# Finding the pressure that gives SrTiO3 (cubic perovskite) a chosen change in volume per atom

At which pressure does the change in volume per atom of SrTiO3 (cubic perovskite) reach −6.92 %, within 0.30 %? This section answers the question with PBEsol calculations in Quantum ESPRESSO. The set of allowed settings is limited to 4, 8, 12 and 16 GPa.

A first calculation at 4 GPa yields −2.04 %. The first run was made at an extreme setting, and the result was above the target. This leaves settings on one side only. We therefore try 12 GPa next and obtain −5.56 %. The last two runs define a straight line, which crosses the target at about 15.1 GPa. At 16 GPa, the nearest available setting, the result is −7.09 %. This meets the tolerance, and the search finishes.